## Screening films with (11-20) faces by ionisation energy

There are 11 candidates, all films with (11-20) faces. The goal is an ionisation energy of 5.78 eV, with a tolerance of 0.04 eV. Calculations use HSEsol in VASP 6.6.1, one crystal at a time. All crystal structures come from an earlier relaxation with PBE. Earlier calculations give the band gap of each candidate:

```
candidate,crystal structure,film,band gap (eV)
GaIn2SbAs2(11-20),P3m1,4.4 Å,1.90
AlIn2As3(11-20),P3m1,4.3 Å,2.32
PbSnS2(11-20),R-3m,4.2 Å,2.08
Ga4SbAsP2(11-20),–,"8 Å, As at the surface",1.81
MgZnSeS(11-20),P3m1,4.1 Å,4.07
AlIn2AsP2(11-20),P3m1,4.2 Å,2.59
Hg2SeS(11-20),P3m1,4.3 Å,2.24
Al2AsP(11-20),P3m1,6.0 Å,1.75
B2SbAs(11-20),P3m1,3.6 Å,1.66
NaYbS2(11-20),R-3m,3.9 Å,4.01
InSb(11-20),wurtzite,4.7 Å,1.96
```

Earlier results for films with (11-20) faces show a trend. Those with a larger band gap mostly have a higher ionisation energy. This guides the choice.

The opening candidate, Ga4SbAsP2(11-20), yields 5.58 eV.

The value lies below the target. A candidate with a larger band gap is needed. PbSnS2(11-20), at 2.08 eV, gives 5.27 eV.

PbSnS2(11-20) breaks the rule of thumb. Its result lies further from the target. So the band gap is not all that counts. Since the value is too low, we move to a crystal with a larger band gap, namely AlIn2AsP2(11-20) at 2.59 eV. Its result is 6.00 eV.

A straight line through the last two results puts the target at a band gap of about 2.44 eV. Of the remaining candidates, AlIn2As3(11-20) comes nearest, at 2.32 eV. It gives 5.77 eV.

This is the crystal sought. The search ends after four runs.